# Finding the strain along [010] under uniaxial stress that gives GaInSeS2 (Cmc2_1) a target minimum direct gap

The task is to find the strain along [010] under uniaxial stress at which GaInSeS2 (Cmc2_1) has a minimum direct gap of 1.423 eV, within 0.006 eV. Calculations with LDA in GPAW 26.7.0 provide the answer. A separate r2SCAN+D3(BJ) relaxation fixed the crystal structures before this step. For this task, you pick your runs from -2.25, -1.5, -0.75 and 0 % and from nothing else.

Run one uses -2.25 % and returns 1.301 eV. The first value is too low, and the setting behind it already lies at the edge of the range. The remaining candidates all lie on one side, and -1.5 % comes next. It yields 1.341 eV. A linear estimate from the last two runs points to about +0.04 %. You take the closest setting, 0 %, and get 1.421 eV. This lies within the tolerance, so the search stops.